Finding the pressure that gives HfRhGe (P-62m) a target density

The task is to find the pressure that gives HfRhGe (P-62m) a density of 12.34 g/cm³, to within 0.03 g/cm³. The runs use PET-OMat-S in UPET 0.3.1. Calculations are available only at the following settings: 0, 2, 4, 6 and 8 GPa.

Starting at 4 GPa, the run gives 12.08 g/cm³. So far the result is too low. It is known that pressure raises the density. The search therefore continues with 8 GPa and obtains 12.33 g/cm³. The result is close enough to the target of 12.34 g/cm³, and the search stops here.